For Sr2ZrTiO6 (I4/m), the pressure is varied until the change in volume per atom equals -1.204 % within 0.200 %. Each run is a rigid-ion Morse calculation in LAMMPS. The set of permitted settings is 2, 4, 6 and 8 GPa. Runs outside this set are not possible.

At 8 GPa, the first result is -4.325 %. The extreme setting used first gave a value below the target, so the search continues on one side only, with 4 GPa. The result is -2.299 %. The last two runs, joined by a straight line, give an estimate of about 1.8 GPa. The next run is at 2 GPa, the nearest setting available, and gives -1.188 %. This is within tolerance of the target, and the search ends.